To find a crystal among 10 crystals that contain titanium whose bulk modulus is 259.9 GPa, within 5.0 GPa, we run PET-OMat-S calculations in UPET 0.3.1 for one candidate at a time. Earlier calculations provide the formation energy of each candidate, and we list these values here.

| candidate | formation energy (eV/atom) |
|---|---|
| Ti6AlBSb (P-6) | -0.44 |
| TiNi6SiGe5 (P-6m2) | -0.36 |
| ScHf3Ti4Si8 (Pm) | -0.77 |
| TiCrN2 (Fd-3m) | -1.10 |
| Ti3MoN2 (Imm2) | -1.10 |
| TiMoSi2 (Pmm2) | -0.39 |
| ZrTi4N5 (I4/m) | -1.75 |
| TiCoPd3Si10 (R3m) | -0.28 |
| Ti7NiSi8 (Pm) | -0.65 |
| HfTiVN3 (I4mm) | -1.53 |

For crystals that contain titanium, a higher formation energy mostly goes with a lower bulk modulus, as earlier results show. We use this to choose among the candidates. For TiNi6SiGe5, the first candidate, the result is 146.1 GPa. The value lies below the target, so the next candidate should have a lower formation energy. We choose HfTiVN3 (-1.53 eV/atom) and obtain 248.5 GPa. Joining the two most recent results by a straight line, the target should lie at a formation energy of roughly -1.66 eV/atom. We therefore try ZrTi4N5 (-1.75 eV/atom) and obtain 256.5 GPa. This crystal is the one we were looking for, found after three runs.